This page records a search for the biaxial strain in the (001) plane that brings the strain normal to the plane of Rh (fcc) to -1.078 % (tolerance 0.100 %), using PBEsol as implemented in the unnamed plane-wave code. Only the following settings can be computed: -1.5, -0.75, +0.75 and +1.5 %.

The value obtained at +0.75 %, the starting point, is -0.671 %.

So far the value is too high. It is known that a crystal that is stretched in a plane usually gets thinner across it. The search therefore continues with +1.5 %, and the result is -1.331 %.

Between the adjacent settings +0.75 % and +1.5 %, the results bracket the target of -1.078 %, yet both lie outside the tolerance. The best available choice is therefore +1.5 %, which gives -1.331 %. By linear interpolation, the target corresponds to about +1.21 %.